# A search among crystals that contain zinc for a given maximum zone-centre phonon frequency without LO shift

The search looks among 11 crystals that contain zinc for one with a maximum zone-centre phonon frequency without LO shift of 629 cm⁻¹ ± 10 cm⁻¹. Candidates are calculated one by one with rigid-ion Morse in LAMMPS.

The candidates and their mean nearest-neighbour distances, as obtained in earlier calculations, are as follows.

```
candidate  structure  mean nearest-neighbour distance (Å)
MgZnO2          Cmmm                               1.9562
Mg4Zn3O7        R-3m                               2.1001
CaZn3O4         C2/m                               2.0862
Ca3ZnO4         R-3m                               2.3003
CaTi2ZnO6     P4/mmm                               2.0729
ZnCu2SnO4      P-3m1                               1.8942
Zn4SiGeO8        I-4                               1.7473
MgZn4O5          I-4                               1.9654
Zn2SiO4       I4/mmm                               1.8274
MgZn2O3        I-4m2                               1.9680
Ca3ZnO4        P-6m2                               2.2167
```

Within crystals that contain zinc, earlier results link a larger mean nearest-neighbour distance to a lower maximum zone-centre phonon frequency without LO shift in most cases. Candidates are chosen with this in mind.

1. First, Mg4Zn3O7 is calculated. Its maximum zone-centre phonon frequency without LO shift is 722 cm⁻¹.
2. To bring the value down, Ca3ZnO4 (P-6m2) is chosen for its larger mean nearest-neighbour distance of 2.2167 Å. It yields 678 cm⁻¹.
3. Too high. Next is Ca3ZnO4 (R-3m), whose mean nearest-neighbour distance is larger at 2.3003 Å. Result: 635 cm⁻¹.

This crystal meets the target of 629 cm⁻¹, and the search stops here.